In this exercise we ask at which strain along [001] under uniaxial stress the volume per atom of La2Ni3 (Cmce) reaches 19.429 Å³, within 0.006 Å³. We answer the question with MACE-MPA-0 calculations in MACE. Keep in mind that runs are available only at -1, 0, +1 and +2 %, so the answer has to be one of these values.

As a starting point we take 0 %, and the result is 19.386 Å³. Our current result is too low, and we know that stretching a crystal usually gives it more volume. This tells us which side of the range to search, and the next run, with +1 %, gives 19.426 Å³. Since the value now falls within the tolerance, no further runs are needed, and the search finishes after two runs.